Calculations with PBE+D3(BJ) in GPAW 26.7.0 are used to locate the pressure at which the volume per atom of BiSbTe2Se (R3m) reaches 28.659 Å³ to within 0.200 Å³. Runs are limited to 0, 1.5, 3 and 6 GPa, and no intermediate settings are available.

The first run, at 0 GPa, gives 30.521 Å³.

So far the value is too high. It is known that pressure lowers the volume per atom. The search therefore moves to 3 GPa, which gives 28.725 Å³.

The deviation from the target is now within the tolerance. In all, two runs were made.